**Data for GaIn3As3P (Pmm2): volume per atom against biaxial strain in the (001) plane**

For GaIn3As3P (Pmm2), the biaxial strain in the (001) plane is to be found at which the volume per atom equals 25.874 Å³ to within 0.040 Å³. The question is answered by calculations with PET-OMAD-S, using UPET. No settings other than -3, -2, -1 and 0 % were considered in the calculations.

The value obtained in the first run, at 0 %, is 26.093 Å³.

The next run used -2 %, which gave 25.606 Å³. This setting was chosen on the side indicated by physics, since stretching a crystal usually gives it more volume and the preceding value was too high.

A linear estimate through the last two results gives about -0.9 %. The closest available setting, -1 %, is used next and yields 25.851 Å³.

The deviation from the target is within the tolerance. The search was therefore closed.

In the table below, the runs described above are given in chronological order.

| strain (%) | volume per atom (Å³) |
|---|---|
| 0 | 26.093 |
| -2 | 25.606 |
| -1 | 25.851 |